### Choosing one of the crystals of space group Cm that contain nitrogen by its band gap

The question here was which of the 12 crystals of space group Cm that contain nitrogen reaches a band gap of 3.62 eV to within 0.08 eV. I used r2SCAN in VASP 6.6.1 and calculated the candidates one after the other.

The table below lists the mean nearest-neighbour distance of each candidate, taken from earlier calculations.

\begin{tabular}{lr}
\hline
candidate & mean nearest-neighbour distance (Å) \\
\hline
ScAl2GaIn2N6 & 1.9684 \\
ScAl3Ga2N6 & 1.9090 \\
ZrHf5CN5 & 2.2452 \\
Hf2TaN3 & 2.2359 \\
Al5BP3N3 & 1.9497 \\
TaNb3As2N2 & 2.3455 \\
Ta2NbWMo2C3N3 & 2.1749 \\
AlGa2InPN3 & 2.0207 \\
Al2GaPN2 & 1.9810 \\
TaNb5N6 & 2.2150 \\
YScAlInN4 & 2.1330 \\
Al3GaIn2As3N3 & 2.0807 \\
\hline
\end{tabular}

My choice was guided by a trend in earlier results for crystals of space group Cm that contain nitrogen: those with a larger mean nearest-neighbour distance mostly have a smaller band gap.

My first calculation was for Al3GaIn2As3N3, with a result of 0.00 eV.

Because the result was too low, I looked for a smaller mean nearest-neighbour distance and chose Al5BP3N3 at 1.9497 Å. I got 0.30 eV.

This was too low, so I chose a crystal with a smaller mean nearest-neighbour distance next: ScAl3Ga2N6, whose mean nearest-neighbour distance is 1.9090 Å. It gave 3.59 eV.

This crystal matches the target of 3.62 eV within the tolerance, which ended my search.